Target: a minimum direct gap of 0.84 eV, within 0.20 eV. Candidates: 11 films with (111) faces. Method: r2SCAN in the unnamed code, one calculation at a time. From earlier calculations, the mean nearest-neighbour distance is known for every candidate. It is listed below.

| candidate | crystal structure | film | mean nearest-neighbour distance (Å) |
|---|---|---|---|
| Cs2TeCl6(111) | Fm-3m | 18.1 Å | 2.8081 |
| Cd3Cl2F4(111) | – | 10 Å, Cl at the surface | 2.3694 |
| Mg2C(111) | antifluorite | 9.4 Å | 2.3449 |
| CdF2(111) | fluorite | 19.0 Å | 2.3327 |
| Ca3Br2F4(111) | – | 9 Å, Br at the surface | 2.4614 |
| Ca3Cl2F4(111) | – | 9 Å, Cl at the surface | 2.4305 |
| Cs2SnCl6(111) | Fm-3m | 6.2 Å | 2.7097 |
| Ge3F(111) | – | 10 Å, H-capped, F at the surface | 2.0891 |
| YB6(111) | Pm-3m | 4.7 Å | 1.7893 |
| Cu2O(111) | Pn-3m | 7.3 Å | 1.8323 |
| Li2Se(111) | antifluorite | 17.4 Å | 2.5716 |

Earlier results for films with (111) faces show a trend. Those with a larger mean nearest-neighbour distance mostly have a larger minimum direct gap. This guides the choice. Start with CdF2(111). Result: 4.16 eV. The result is above the target. So the next pick is YB6(111), with a smaller mean nearest-neighbour distance of 1.7893 Å. It gives 0.23 eV. Draw a straight line through the last two results. The target falls at a mean nearest-neighbour distance of roughly 1.8736 Å. Next: Cu2O(111), with 1.8323 Å. It gives 0.76 eV. That is close enough to 0.84 eV. This crystal is the answer.